We search 12 crystals of space group C222 for one with a volume per atom of 14.92 Å³ to within 0.80 Å³, running r2SCAN calculations in VASP 6.6.1 one candidate at a time.

The candidates and their mean atomic mass, which is known in advance, are as follows.

| candidate | mean atomic mass (u) |
|---|---|
| ScNb2VO8 | 34 |
| ZnBe2Br6 | 63 |
| Hf3VSi8 | 68 |
| In8CuAg3 | 109 |
| SiSn | 73 |
| ZrHf2O6 | 60 |
| MgZnCd3Te4Se | 102 |
| CuAg3Au8 | 164 |
| Ge5Pb3 | 123 |
| ScNb2AlO8 | 32 |
| TaNb3Si8 | 57 |
| Zr3MoO8 | 41 |

In earlier results for crystals of space group C222, mean atomic mass and volume per atom mostly rise together: a higher mean atomic mass tends to mean a larger volume per atom.

The first candidate is SiSn, with a volume per atom of 21.60 Å³. Since the result is above the target, we pick a crystal with a lower mean atomic mass, namely ScNb2VO8 (34 u). It gives 12.70 Å³. A linear estimate from the last two results points to a mean atomic mass near 44 u. Among those left, Zr3MoO8 is closest with 41 u, and its result is 13.98 Å³. With the result below the target, the next choice is TaNb3Si8, which has a higher mean atomic mass of 57 u. Its result is 14.60 Å³. That meets the target of 14.92 Å³, and this crystal is the one we were after.